Finding the pressure that gives HfPbSO2 (P4/mmm) a chosen lattice parameter a

The task is to find the pressure at which HfPbSO2 (P4/mmm) has a lattice parameter a of 4.0383 Å, within 0.0040 Å. The calculations are carried out with LDA in VASP. Calculations are possible at 0, 3, 6, 9 and 12 GPa, but not at any setting in between.

We start at 0 GPa, which gives 4.0614 Å. Our value is too high. It is known that pressure usually shortens the lattice parameters, so the search continues with 3 GPa. This gives 4.0406 Å. That is within the tolerance, so 3 GPa is the answer, with a value of 4.0406 Å.